### Candidates for a given effective electron mass among crystals of space group Imm2 that contain nitrogen

Among 12 crystals of space group Imm2 that contain nitrogen, a crystal with an effective electron mass of 0.13 mₑ, within 0.02 mₑ, is sought. Candidates are calculated one after the other with PBEsol in VASP 6.6.1. Earlier calculations provide the band gap of every candidate, as shown below.

| candidate | band gap (eV) |
|---|---|
| Si3Sn3N8 | 1.48 |
| BaGe6N8 | 2.91 |
| Zr3Ge3N8 | 0.79 |
| Al3AsPN | 0.42 |
| Al2GaP2N | 0.77 |
| YAl3InN5 | 1.40 |
| YScBN3 | 0.75 |
| Sc2AlGaInN5 | 1.38 |
| Ge3Sn3N8 | 0.50 |
| Sc2Ga2InN5 | 1.40 |
| YScGaN3 | 0.86 |
| TiSnP2N6 | 0.79 |

Earlier results for crystals of space group Imm2 that contain nitrogen show that those with a larger band gap mostly have a larger effective electron mass. This trend is used to guide the choice of candidates.

A first calculation was made for Al2GaP2N, giving 0.22 mₑ. Since the result was too high, Ge3Sn3N8 was chosen next for its smaller band gap of 0.50 eV. A value of 0.13 mₑ was obtained. This is the crystal that was looked for, and no further candidates are examined. In total, two runs were required.